Goal: find among 10 crystals that contain nitrogen a crystal whose density is 9.6 g/cm³, within 0.3 g/cm³. Each candidate was calculated separately with PBEsol in Quantum ESPRESSO.

The candidates and their already known mean atomic masses were as follows.

| candidate | structure | mean atomic mass (u) |
|---|---|---|
| B4AsP2N | Amm2 | 24 |
| TaNb2CN2 | P3m1 | 68 |
| Si3N2O3 | Cmc2_1 | 20 |
| GaIn3N4 | Pm | 59 |
| Zr2Hf2Nb2C3N3 | Pm | 67 |
| Li6Br3N | Fm-3m | 30 |
| Nb5C2N3 | R-3m | 53 |
| Al2GaB3N6 | Cm | 20 |
| Al3PN2 | I-4m2 | 23 |
| TaNb3N4 | C2/m | 64 |

We used a trend from earlier results for crystals that contain nitrogen: those with a higher mean atomic mass mostly have a higher density. We started with Nb5C2N3, which gave 8.2 g/cm³. This was too low, so a crystal with a higher mean atomic mass came next: GaIn3N4, whose mean atomic mass is 59 u. It gave 6.8 g/cm³. GaIn3N4 did not follow the rule of thumb: its result lay further from the target. The mean atomic mass was not all that mattered, so we kept going. Since the result was too low, we chose TaNb2CN2, with a higher mean atomic mass (68 u). Its result was 10.4 g/cm³. Joining the last two results by a straight line gave a mean atomic mass of about 66 u. We took Zr2Hf2Nb2C3N3, the nearest remaining candidate at 67 u, and got 9.6 g/cm³. It was within the tolerance, so this crystal was the one sought and the search stopped.